The question here is which of 11 crystals that contain arsenic has a transverse speed of sound of 2.94 km/s, within 0.03 km/s. We calculate the transverse speed of sound for one candidate at a time with GFN1-xTB in tblite 0.8.0. For each candidate, the volume per atom is already known from earlier calculations:

```
candidate     structure  volume per atom (Å³)
B4SbAsP2           Pmm2                  13.3
Al6As3P2N          P31m                  19.6
Al10GaInAs12       Amm2                  22.1
Al4As3P              Pm                  21.5
Al2Ga6As7N         P3m1                  22.0
Ga3AlAs4          P-4m2                  23.4
Ga3In3AsP5           Cm                  24.2
Al3Ga4As7           R3m                  23.0
Al4As3P              Cm                  21.5
Al2InAsP2         I-4m2                  22.9
Al4SbAsP2           I-4                  22.1
```

To choose among the candidates, we lean on earlier results for crystals that contain arsenic. In those, a larger volume per atom mostly came with a lower transverse speed of sound. Starting with Ga3In3AsP5, we get 2.56 km/s. The result is below the target, so we move to a smaller volume per atom and try Al2InAsP2, at 22.9 Å³. It gives 2.70 km/s. That is too low. The next candidate, Al2Ga6As7N, has a smaller volume per atom (22.0 Å³) and gives 2.40 km/s. The result for Al2Ga6As7N moved away from the target, against the rule of thumb, so the volume per atom is not all that counts here. We carry on with the search. Since that falls short, we go for a smaller volume per atom. Al4As3P (Pm), with a volume per atom of 21.5 Å³, gives 2.95 km/s. This crystal meets the target of 2.94 km/s within the tolerance, and the search ends.